Which thickness of a hydrogen-capped film with (110) faces gives GeSn (zinc blende) the ionisation energy we want?

The task is to find the thickness of a hydrogen-capped film with (110) faces at which GeSn (zinc blende) has an ionisation energy of 4.38 eV, within 0.03 eV, using PBEsol calculations in SIESTA. Before these calculations, the crystal structures had been relaxed with PBE. Here the choice is restricted: a run can be set up at 4.4, 6.6, 8.8 and 11 Å, but nowhere else.

The search opens at 6.6 Å, with a result of 4.61 eV. This lies above the target. A second run at 4.4 Å is needed to find the direction, and it gives 4.90 eV. Moving that way only made things worse. On the other side, at 8.8 Å, the value is 4.47 eV. Closer, but not close enough. Pushing on to 11 Å gives 4.40 eV. Close enough: the search is complete.